**The pressure at which AgAuPdBi (R-3m) reaches a target lattice parameter c**

The question here is which pressure sets the lattice parameter c of AgAuPdBi (R-3m) to 23.742 Å, within 0.060 Å, and we answer it with PBE calculations in VASP. Only the settings 0, 5, 10 and 20 GPa are open to calculation.

The search begins at 10 GPa, where the result is 23.061 Å. So far the result is too low, and pressure usually shortens the lattice parameters. The search therefore continues with 5 GPa and obtains 23.365 Å. Drawing a straight line through the last two results, we expect the target at about -1.2 GPa. The nearest setting, 0 GPa, yields 23.756 Å. The result meets the target within the tolerance, and the search stops after three runs.